**Volume per atom of TaNbAsP (Imm2) as a function of biaxial strain in the (100) plane**

At which biaxial strain in the (100) plane does the volume per atom of TaNbAsP (Imm2) reach 16.69 Å³, within 0.01 Å³? Calculations with PBE in Quantum ESPRESSO 7.5 are used to find out. Runs can be done only at -0.5, 0, +0.5 and +1 %, and at no other settings.

First up is +1 %, giving 16.98 Å³. The current value is too high. It is known that stretching a crystal usually gives it more volume, so 0 % is the sensible next setting. It gives 16.79 Å³.

A straight line through the last two runs reaches the target at about -0.53 %. The nearest available setting is -0.5 %, which gives 16.69 Å³. That is within tolerance of the target, so the search stops here after three runs.